Among 10 crystals that contain zirconium, the one with a band gap of 0.7 eV, within 0.1 eV, is sought. The band gap is calculated for one candidate at a time, with r2SCAN+D3(BJ) in the unnamed plane-wave code.

Earlier work provides mean nearest-neighbour distance for each candidate, as listed in the following table.

```
candidate    structure  mean nearest-neighbour distance (Å)
ZrTiSe2S2       P2_1/m                               2.5002
ZrSe2             R-3m                               2.6892
ZrTiO4            Pmma                               1.9804
ZrHf3Te5Se3         Cm                               2.7576
Zr3TiNb2N6        C2/m                               2.1885
ZrS2              R-3m                               2.5628
ZrSn2SeS5         P3m1                               2.5853
ZrTiSe2S2         P3m1                               2.5348
ZrO2              R-3m                               2.1118
Sr2ZrTiO6         I4/m                               2.1004
```

Earlier results for crystals that contain zirconium show that those with a larger mean nearest-neighbour distance mostly have a smaller band gap. This is used to guide the choice. A first calculation is made for ZrSn2SeS5. It gives 1.0 eV. The value is too high. The next candidate, ZrSe2, has a larger mean nearest-neighbour distance (2.6892 Å). For it, 0.7 eV is obtained. The crystal sought has therefore been found.